We have 14 crystals of space group Pm-3m that contain carbon. We want one with a density of 5.339 g/cm³, give or take 0.200 g/cm³. Each candidate is calculated separately with PBE in VASP. For each candidate, the mean atomic mass is already known. Here it is:

```
candidate,mean atomic mass (u)
Gd3InC,119.72
SiGe3C4,36.75
Sc4C3N,28.73
Pd4C,87.54
Ti4C3N,30.19
Ti3AlC,36.52
ZrTa3C4,85.26
Ti3TaC4,46.57
ZrRu3C,81.29
LiCo3C,39.15
ScCo3C,46.75
Sc3PbC,70.82
Y3PbC,97.19
CdNi3C,60.10
```

Here is a rule of thumb for crystals of space group Pm-3m that contain carbon. When the mean atomic mass is higher, the density is mostly higher, too. Earlier results support this, and we use it to choose.

We calculate Ti3TaC4 first and get 7.383 g/cm³. Too high. We move to Sc4C3N, whose mean atomic mass is lower at 28.73 u. That gives 3.809 g/cm³. Fit a line through the two latest results. It suggests a mean atomic mass of roughly 36.37 u. Among the rest, Ti3AlC is closest with 36.52 u. That gives 4.154 g/cm³. That is too low. So we want a crystal whose mean atomic mass is higher. We take LiCo3C, with a mean atomic mass of 39.15 u. It gives 6.307 g/cm³. That is too high. So we want a crystal whose mean atomic mass is lower. We take SiGe3C4, with a mean atomic mass of 36.75 u. It gives 6.112 g/cm³. Start with the rule that guided the search. Combined with our results, it says the mean atomic mass should lie between 36.52 u and 36.75 u. Then compare that with the candidates still untried. There is no overlap. The nearest we came was 6.112 g/cm³, for SiGe3C4. So we stop here without finding the crystal we wanted.